### ZnBeSe2 (R3m): density as controlled by biaxial strain in the (0001) plane

Using WC in GPAW, the biaxial strain in the (0001) plane was adjusted from run to run to bring the density of ZnBeSe2 (R3m) to 4.820 g/cm³, within 0.007 g/cm³. The available settings are limited to 0, +0.5, +1 and +1.5 %.

The search begins at 0 %, which yields 4.911 g/cm³. It is known that stretching a crystal usually lowers its density. As the value at this point was too high, +0.5 % was chosen next and returned 4.876 g/cm³. From a linear estimate the target should lie at roughly +1.30 %. The run is made at +1.5 %, the closest available setting, and returns 4.806 g/cm³. With +0.5 % and +1.5 % on either side of the target, +1 % is chosen in between, yielding 4.841 g/cm³. The settings +1 % and +1.5 % are adjacent, and their results bracket 4.820 g/cm³. Neither is close enough, so no setting is accepted. The nearest result is 4.806 g/cm³, from +1.5 %, and a straight line between the two points crosses the target at about +1.30 %.